The aim is to find, among 9 crystals with the zinc-blende structure, one whose mean nearest-neighbour distance is 1.96 Å to within 0.03 Å. Each candidate is calculated in turn with PBEsol+D3(BJ), using GPAW.

We already have the mean atomic mass for all candidates, as listed below.

```
candidate  mean atomic mass (u)
BN                        12.41
CdTe                     120.00
BeS                       20.54
GaN                       41.87
ZnS                       48.72
CdSe                      95.69
GaP                       50.35
BAs                       42.87
CdS                       72.23
```

In earlier results for crystals with the zinc-blende structure, the ones whose mean atomic mass is higher mostly have a mean nearest-neighbour distance that is larger, so the mean atomic mass is a useful guide here.

The first candidate is BAs, and its mean nearest-neighbour distance comes out as 2.05 Å.

The value lies above the target, and GaN, whose mean atomic mass of 41.87 u is lower, is tried next. The result is 1.96 Å.

That matches the target of 1.96 Å, and the search ends after two runs.